# Data for TaSiSnC (Pmm2): density of states near the Fermi level against pressure

For TaSiSnC (Pmm2), the pressure is to be found at which the density of states near the Fermi level equals 0.524 states/eV per atom to within 0.007 states/eV per atom. The question is answered by calculations with LAK, using VASP. Relaxation of the crystal structures had been carried out with PBE in advance. No settings other than 0, 5, 10 and 20 GPa were considered in the calculations.

The first run, at 5 GPa, gives 0.470 states/eV per atom.

The result lies below the target. To find the direction, a second run is performed at 0 GPa, which yields 0.525 states/eV per atom.

This value lies within the tolerance, so the search was concluded after two runs.

Interpolation between the runs places the exact value of 0.524 states/eV per atom at about 0.09 GPa.